A formation energy of −0.159 eV/atom, within 0.010 eV/atom, is the target for a search among 14 crystals of space group Cm that contain arsenic. The calculations use PBE+D3(BJ) in SIESTA, one candidate after another.

Earlier calculations give the mean nearest-neighbour distance of each candidate:

| candidate | mean nearest-neighbour distance (Å) |
|---|---|
| Ga7SbAs2P4 | 2.4043 |
| Ga3SbAsP | 2.4474 |
| Al7SbAs2P4 | 2.4016 |
| Al3SbAsP | 2.4443 |
| Ga3B3Sb4As2 | 2.2983 |
| Ga5InAs5P | 2.4578 |
| Al2Ga2As3N | 2.2056 |
| In3SbAsP | 2.6347 |
| Al2Ga2As3P | 2.4204 |
| Al3Ga3Sb4As2 | 2.5571 |
| Ga3In3Sb4As2 | 2.6220 |
| Al2Ga2SbAs3 | 2.4944 |
| Ga4In4As3P5 | 2.4548 |
| In7SbAs2P4 | 2.5956 |

Earlier results for crystals of space group Cm that contain arsenic show that those with a larger mean nearest-neighbour distance mostly have a higher formation energy. This guides the choice among the candidates.

For the first candidate, In7SbAs2P4, the formation energy comes out as −0.146 eV/atom. This is too high, so the next candidate has a smaller mean nearest-neighbour distance: Al3Ga3Sb4As2, at 2.5571 Å. It gives −0.163 eV/atom. The result lies within the tolerance, so this crystal is the one sought. The search took two runs.